# Target density in crystals that contain aluminium

Task: find which of 10 crystals that contain aluminium has a density of 4.47 g/cm³, within 0.10 g/cm³. Density calculated one candidate at a time with PBE+D3(BJ) in GPAW. Table of candidates with mean atomic mass, known in advance:

| candidate | structure | mean atomic mass (u) |
|---|---|---|
| AlGaAsP | R3m | 50.65 |
| Al8Se5S3 | Cm | 44.18 |
| AlP | wurtzite | 28.98 |
| AlAuCl4 | C2/m | 60.96 |
| Al2Sn | CdI2 type | 57.56 |
| Al3SbAs2 | I-4m2 | 58.76 |
| AlB3P4 | Pmm2 | 22.91 |
| AlBiO3 | R3c | 56.79 |
| Al6Ga2Te2Se3S3 | P3m1 | 55.60 |
| YAlO3 | P3m1 | 32.78 |

Earlier results for crystals that contain aluminium show that a higher mean atomic mass mostly goes with a higher density. This guides the choice of candidates here.

Start with AlBiO3: 8.45 g/cm³. Above target. The next candidate, AlB3P4, has a lower mean atomic mass of 22.91 u and returns 2.24 g/cm³. Linear estimate: mean atomic mass about 35.08 u. Closest remaining candidate YAlO3 (32.78 u): 4.52 g/cm³. This crystal fits. No further candidates checked.